The question here is the strain along [0001] under uniaxial stress at which AlGaO3 (R3c) attains a volume per atom of 9.047 Å³, within 0.020 Å³, and it is answered by calculations with PBEsol in VASP. Runs could be performed at -3, -1.5, 0, +1.5 and +3 % and at no other settings.

At +3 %, the first run yields 9.279 Å³. The value so far was too high. Since stretching a crystal usually gives it more volume, the next run moved to 0 %, which gave 9.114 Å³.

Drawing a straight line through the last two results puts the target near −1.2 %, so the next run is at −1.5 %, the closest setting available. It gives 9.036 Å³. That result is within the tolerance, and no further runs were needed.